The task: find the strain along [111] under uniaxial stress at which CdTe (zinc blende) has a transverse strain of 0.296 %, to within 0.030 %. Each run is an r2SCAN+D3(BJ) calculation in GPAW 26.7.0. The choice is limited to -1, -0.5, +0.5 and +1 %, the only settings at which runs can be made.

A first run at -0.5 % gives 0.149 %. Because a crystal that is stretched in one direction usually shrinks across it, a value that is too low points to -1 %. That run gives 0.299 %. This is within the tolerance, so the search stops here. Between the runs, exactly 0.296 % would lie at about -0.990 %, by interpolation.